At which pressure does the lattice parameter a of ZrNbCN (R3m) reach 3.2037 Å, within 0.0020 Å? This is answered here by calculations with PBE in VASP. For reference, the available settings are 0, 2.5, 5 and 10 GPa, and no others.

The first run, at 0 GPa, gives 3.2122 Å. The value so far is too high. Since pressure usually shortens the lattice parameters, the next run moves to 5 GPa, which gives 3.1931 Å. A linear estimate from the last two runs puts the target near 2.2 GPa. The closest setting that can be used is 2.5 GPa, and it gives 3.2025 Å. That is close enough to the target of 3.2037 Å, and the search stops here.